At which pressure does the lattice parameter c of MgZnHg2O4 (Pmmm) hit 6.471 Å, within 0.010 Å? We find out by running r2SCAN calculations in VASP 6.6.1. The choice is restricted to the settings we can actually run, which are 0, 4, 8 and 16 GPa.

Starting point: 0 GPa, which gives 6.584 Å.

So far the result is too high. We know that pressure usually shortens the lattice parameters, so that points to 8 GPa as the next setting. It gives 6.475 Å. That is inside the tolerance, so the search stops here after two runs.